Using VASP with PBEsol, we determine the share of Hf replaced by Ti at which the lattice parameter b of Zr3Hf3N4 (Cm) comes to 3.0899 Å, allowing a tolerance of 0.0060 Å. Runs are limited to 0, 33.3, 66.7 and 100 %, and no intermediate settings are available.

A first calculation is made at 66.7 % and gives 3.1662 Å. This is too high, and a single run does not show which way to go, so a second run is made at 100 %. It gives 3.0893 Å. This lies within the tolerance, and the search is complete after two runs in total. The interpolated setting for exactly 3.0899 Å is about 99.7 %.